To find the biaxial strain in the (0001) plane that gives Ga4Ni3Pt (R3) a mean nearest-neighbour distance of 2.4305 Å (within 0.0004 Å), I ran UPET 0.3.1 with PET-MAD-S 1.6 at several settings. We can only run it at 0, +0.5, +1 and +1.5 %.

At +1 %, the result was 2.4322 Å. The value so far is too high. We know that stretching a crystal usually moves its atoms apart. So I tried +0.5 % next. It gives 2.4303 Å. This lies within the tolerance of the target. The search took two runs. Between the runs, an interpolation puts exactly 2.4305 Å near +0.553 %.